This search asks at which pressure TaSi (P6_3/mmc) reaches a maximum zone-centre phonon frequency without LO shift of 476.5 cm⁻¹, within 0.8 cm⁻¹. VASP with r2SCAN supplies the values. The available runs use 0, 1.5, 3 and 4.5 GPa, and nothing lies in between.

At 0 GPa, the first calculation yields 465.3 cm⁻¹. The search starts at the end of the available range, but the value there is too low. As a result, every remaining candidate lies on one side, and 1.5 GPa comes next. It yields 471.2 cm⁻¹. Drawing a straight line through the last two results, we expect the target at about 2.8 GPa. The closest setting we can use is 3 GPa, which yields 476.8 cm⁻¹. That is close enough to the target of 476.5 cm⁻¹, and the search ends here.